**Exercise: choosing among crystals of space group I-42m by formation energy**

Among 13 crystals of space group I-42m, we seek a formation energy of -0.452 eV/atom, within 0.100 eV/atom. Each trial is one PBEsol calculation in Quantum ESPRESSO 7.5. Below, volume per atom for each candidate, taken from earlier calculations.

| candidate | volume per atom (Å³) |
|---|---|
| KScRu2O6 | 11.2 |
| Al4Sb3As | 27.4 |
| BaHfTi2O6 | 11.8 |
| Na3VO4 | 14.9 |
| SrRu2PbO6 | 12.0 |
| Na2SrSiS4 | 23.0 |
| Cu2HgBr4 | 26.6 |
| ZrTi2GeO8 | 10.0 |
| Rb3TaO8 | 16.5 |
| Zr3TiO8 | 10.9 |
| BaZrAl2O6 | 10.6 |
| MgZn3Se4 | 23.2 |
| Cu2HgSiS4 | 18.8 |

Guide: in earlier results for crystals of space group I-42m, the formation energy is mostly higher where the volume per atom is larger. First, SrRu2PbO6. Its formation energy comes out as -1.459 eV/atom. Too low, so the next pick has a larger volume per atom: Cu2HgSiS4, 18.8 Å³, giving -0.442 eV/atom. This crystal meets the tolerance and ends the search.